At which share of In replaced by Al does In2O3 (R-3c) attain a volume per atom of 11.924 Å³, within 0.200 Å³? The question was addressed by a series of PBE calculations in VASP. Only the settings 0, 25, 50, 75 and 100 % can be used for the runs.

The first setting tested was 100 %, giving 8.755 Å³.

A value that was too low was obtained with the first run, which used an extreme setting. Settings on one side only are left to be tried. 50 % was run next and yielded 10.546 Å³.

A straight line through the last two runs reaches the target at about 12 %. The nearest available setting, 0 %, gave 13.277 Å³.

Joining the last two results by a straight line puts the target at roughly 25 %. At 25 %, the nearest available setting, the result was 11.969 Å³.

The required value of 11.924 Å³ is reproduced within the tolerance. No further settings were tried.